For ZnO (rock salt), the biaxial strain in the (001) plane is sought at which the volume per atom equals 10.13 Å³ to within 0.01 Å³. The calculations employ PBE+D3(BJ) and were run in CP2K. Calculations can be carried out only at the following settings: -1.6, -0.8, 0, +0.8 and +1.6 %.

The initial run was made at +0.8 % and produced 10.06 Å³.

Because stretching a crystal usually gives it more volume, a value that is too low indicates which side of the range to pursue. The run at +1.6 % was chosen on that basis and yields 10.13 Å³. The search is therefore complete, having required two runs in total.